To establish the share of Ge replaced by Sn that gives Mg2Ge (antifluorite) a longitudinal speed of sound of 5.2 km/s (tolerance 0.1 km/s), a series of PET-OMAD-S calculations was performed with UPET 0.3.1. Runs are available at 0, 25, 50, 75 and 100 % and at no other settings.

The search started at 75 %, where the value obtained was 4.6 km/s. With the value too low and only one run available, the direction was uncertain, so a second calculation was carried out at 50 %. It gave 4.9 km/s. From a linear estimate through the last two runs, the target should be reached at roughly 25 %. At 25 %, the closest accessible setting, the value was 5.2 km/s. With this value inside the tolerance, the search was concluded.